The question for Hf3Ge3N8 (P-6) is at which biaxial strain in the (0001) plane its effective hole mass reaches 1.55 mₑ, within 0.01 mₑ. We are answering it with r2SCAN calculations in VASP 6.6.1. Runs are only possible at -3, -2, -1 and 0 %.

First up is the run at -3 %, which gives 1.63 mₑ. A value that is too high from the very end of the range narrows things down to one side. Our next run therefore used -1 %, and it returned 1.43 mₑ. Drawing a straight line through the last two results puts the target near -2.2 %. We ran the closest available setting, -2 %, and got 1.55 mₑ. This is close enough to the target of 1.55 mₑ, and we stop after three runs.